### Share of Al replaced by In as a means of setting the lattice parameter a of AlN (rock salt)

The aim is to find the share of Al replaced by In at which AlN (rock salt) has a lattice parameter a of 4.075 Å, to within 0.030 Å. Calculations were carried out with PET-OMat-S in UPET 0.3.1. Runs can be carried out at 0, 25, 50, 75 and 100 % and at no other settings.

Starting at 75 %, the calculation returns 4.592 Å. This is above the target. Since a single run does not show which direction to take, a second run is made at 50 %, giving 4.451 Å. The previous step approached the target without reaching it. A run further along, at 25 %, gives 4.280 Å. The last step went in the right direction but not far enough, so the next run is at 0 %, which gives 4.068 Å. The tolerance is satisfied with this run, which concludes the search after four runs.